At which biaxial strain in the (001) plane does the volume per atom of YNiSb (half-Heusler) reach 21.1 Å³, within 0.1 Å³? I answered this with PET-MAD-S 1.6 calculations in UPET. I have -1.6, -0.8, 0, +0.8 and +1.6 % to choose from when setting up runs, and nothing in between.

First run: -1.6 %, result 20.6 Å³. The result so far is too low. Since stretching a crystal usually gives it more volume, I moved to 0 %, which gives 21.1 Å³. That is within the tolerance, so the search ends here.